Aim: find the biaxial strain in the (001) plane at which Ge2SiN4 (P2_1/m) has a density of 4.585 g/cm³ (tolerance 0.008 g/cm³). Method: SevenNet-l3i5, run in SevenNet. We are restricted to -1.5, -0.75, 0, +0.75 and +1.5 %. Any other setting cannot be run.

Starting at 0 % gives 4.546 g/cm³. As the value is too low and stretching a crystal usually lowers its density, the search moves to -0.75 %. This gives 4.588 g/cm³. That meets the target of 4.585 g/cm³ within tolerance. No further runs needed. For exactly 4.585 g/cm³, interpolation between the runs gives a setting of about -0.696 %.